Search over pressure for a given density of TiTaO4 (Cmmm)

The question is at which pressure the density of TiTaO4 (Cmmm) comes to 7.40 g/cm³, within 0.01 g/cm³. The runs use PBEsol in SIESTA. The choice of setting is limited to 0, 2.5, 5, 7.5 and 10 GPa.

Start at 7.5 GPa. The run gives 7.55 g/cm³.

Result so far: too high. From physics, pressure raises the density. The search therefore continues with 5 GPa, which gives 7.47 g/cm³.

Drawing a straight line through the last two results points to about 2.8 GPa. The next run is at 2.5 GPa, the nearest possible. It gives 7.40 g/cm³.

This is within the tolerance. The search ends.

All runs described above are given below, in order.

```
pressure (GPa)	density (g/cm³)
7.5	7.55
5	7.47
2.5	7.40
```